The question here is at which strain along [010] under uniaxial stress the density of MnCoF4 (Cmm2) comes within 0.004 g/cm³ of 4.164 g/cm³. I answered it with PBE calculations in VASP. The answer has to come from runs at -1.6, -0.8, 0, +0.8 and +1.6 %, as I cannot run at any other setting.

I started at 0 %, which gives 4.123 g/cm³. So far the value is too low. Since stretching a crystal usually lowers its density, I moved to -0.8 %, which gives 4.144 g/cm³. A straight line through the last two runs reaches the target at about -1.56 %. The nearest setting available is -1.6 %, which gives 4.163 g/cm³. This is within the tolerance, so I ended the search here.

The following table repeats each run described above, in the sequence in which it was made.

```
strain (%)  density (g/cm³)
0                     4.123
-0.8                  4.144
-1.6                  4.163
```